Among 10 crystals that contain fluorine, a density of 2.78 g/cm³, within 0.10 g/cm³, is sought. Each candidate is calculated in turn with PBE in VASP.

Known mean atomic mass of the candidates:

| candidate | structure | mean atomic mass (u) |
|---|---|---|
| LiBeF3 | cubic perovskite | 15 |
| InAg2F5 | P6/mmm | 53 |
| Lu3F2 | P6/mmm | 113 |
| LiF | C2/c | 13 |
| Rb2TlNiF6 | Fm-3m | 55 |
| MgF3 | P-6m2 | 20 |
| CoGeF4 | F-43m | 35 |
| Si2F | P6/mmm | 25 |
| TaCl3F | C2/m | 61 |
| KZnF3 | F-43m | 32 |

Earlier results for crystals that contain fluorine show that a higher mean atomic mass mostly goes with a higher density. This guides the choice of candidates.

The search starts with InAg2F5, which gives 6.08 g/cm³. The value lies above the target, so LiF is chosen for its lower mean atomic mass, 13 u. It yields 2.63 g/cm³. Drawing a straight line through the two most recent results points to a mean atomic mass of roughly 15 u. Among the candidates left, LiBeF3 lies closest, at 15 u, and its calculation returned 2.73 g/cm³. This is within the tolerance, and the search stops at this crystal after three runs.